Which biaxial strain in the (11-20) plane puts the band gap of Li2TaSbO6 (R3) at 3.21 eV, within 0.02 eV? Calculations with PBEsol in VASP settle it. Runs are only available at -1.2, 0, +1.2 and +2.4 %.

First run at 0 %, result 3.12 eV.

Too low. With one point the direction is unclear, so a second run at -1.2 % gives 3.20 eV. That is within the tolerance, so the search stops here.